WMoS4 (single layer): finding the right biaxial strain in its plane for a target mean nearest-neighbour distance

Looking for the biaxial strain in its plane that puts the mean nearest-neighbour distance of WMoS4 (single layer) at 2.401 Å to within 0.001 Å, using PBE calculations in VASP 6.6.1. The available settings are limited to -2, -1, 0, +1 and +2 %, and the answer must be sought among these.

Run 1 at 0 % gives 2.414 Å. -1 % is the next setting to try, since the current value is too high and stretching a crystal usually moves its atoms apart. It comes out at 2.408 Å. Going by a linear estimate, about -2.2 %. The nearest setting is -2 %, giving 2.402 Å. That is within the tolerance, so the search stops here after three runs.